The question is at which pressure the band gap of TeBr2 (rutile) reaches 0.69 eV, within 0.04 eV, and HSE06 calculations in PySCF are used to find it. Before these calculations, all structures had been relaxed with r2SCAN+D3(BJ). Keep in mind that the available settings are limited to 0, 1, 2 and 4 GPa.

Starting at 0 GPa, the calculation yields 1.48 eV. The first run used the setting at the very end of the range, and its result was too high, so the search continued with the settings on the only side left, beginning with 2 GPa. It gave 1.15 eV. A straight line through the last two runs reaches the target at about 4.8 GPa. The nearest available setting is 4 GPa, which gives 0.68 eV. That is within the tolerance of the target, so the search stops here.